Here we go through 9 crystals of space group Immm, calculating the density of one at a time with MACE-MPA-0 in MACE 0.3.16, until one reaches 2.5 g/cm³ within 0.2 g/cm³. Each candidate's mean atomic mass is available in advance, as listed below.

```
candidate   mean atomic mass (u)
ZnPb2TeSe2                 127.6
ZrSn3O8                     47.9
ZrV4N5                      36.5
NiCu2                       61.9
MgZn2O3                     33.8
CoNi2Ge6                    68.0
SrS2                        50.6
Ca2MgS3                     33.4
Nb2NiSi2                    60.1
```

Earlier results for crystals of space group Immm show that those with a higher mean atomic mass mostly have a higher density. This guides the choice of candidates. The search begins with ZrSn3O8. Its calculated density is 6.2 g/cm³. Too high, so we pick a lower mean atomic mass. For Ca2MgS3, with 33.4 u, we get 2.6 g/cm³. So this is the crystal that matches the target of 2.5 g/cm³, and the search ends.